Finding the biaxial strain in the (001) plane that gives Ag3Pt (Cu3Au type) a chosen volume per atom

Our question is at what biaxial strain in the (001) plane the volume per atom of Ag3Pt (Cu3Au type) reaches 16.11 Å³, allowing a tolerance of 0.01 Å³. To answer it, we run calculations with PBEsol in GPAW. Only 0, +0.75, +1.5 and +2.25 % are available as settings for the runs, and any answer must be chosen from among them.

Our first calculation, at +0.75 %, yields 16.16 Å³.
Since the result so far is too high and since stretching a crystal usually gives it more volume, the sensible next step is 0 %. Running it gives 16.11 Å³.
The result lies within the tolerance, which means the search is finished. Reaching 16.11 Å³ took two runs.